Goal of this search: a band gap of 2.233 eV for Li4Cd2GeSnS8 (Pm), with a tolerance of 0.005 eV. The setting varied is pressure. Calculations use PBE in VASP. The structures were relaxed beforehand with r2SCAN, a different method. We may pick from 0, 0.5, 1 and 2 GPa. No other setting can be run.

The search begins at 0.5 GPa, with a result of 2.208 eV. That is too low. One run does not show which way to go. So a second run follows at 1 GPa. It gives 2.234 eV.

This is within the tolerance. The search ends. For exactly 2.233 eV, interpolation between runs gives about 0.981 GPa.